Calculations with PBEsol in VASP 6.6.1 were used to find which of 12 crystals of four elements has a mean nearest-neighbour distance of 2.510 Å, within 0.030 Å. We calculated one candidate at a time.

Each candidate is listed below with its known mean atomic mass.

| candidate | structure | mean atomic mass (u) |
|---|---|---|
| ZrPtSn2Se8 | C2/m | 96.29 |
| Sc2Al3In2N7 | Cm | 35.61 |
| Ca3HfTi2O9 | P-3m1 | 35.90 |
| LaInRh2Pb | I4mm | 133.35 |
| Al2Ga5Sb3As4 | R3m | 76.25 |
| MnFeCo3Pd3 | R-3m | 75.86 |
| Al2Ga2InN5 | R3m | 37.83 |
| Cd5HgTeSe5 | P3m1 | 107.09 |
| NaTiAgO3 | C2/c | 37.79 |
| V2Ga2Fe3Co | R3m | 58.47 |
| TaNb2AsO10 | P4mm | 42.98 |
| Zn2Cd2SO3 | P4/mmm | 54.45 |

In earlier results for crystals of four elements, crystals whose mean atomic mass is higher mostly have a larger mean nearest-neighbour distance. We rely on this trend when selecting candidates. The first calculation, for Al2Ga2InN5, gave 1.932 Å. The value was too low. The next candidate, ZrPtSn2Se8, has a higher mean atomic mass of 96.29 u, and it gave 2.586 Å. The last result exceeded the target. We therefore moved to a lower mean atomic mass and calculated Al2Ga5Sb3As4 (76.25 u), obtaining 2.505 Å. It is therefore the crystal that was looked for. The search required three runs.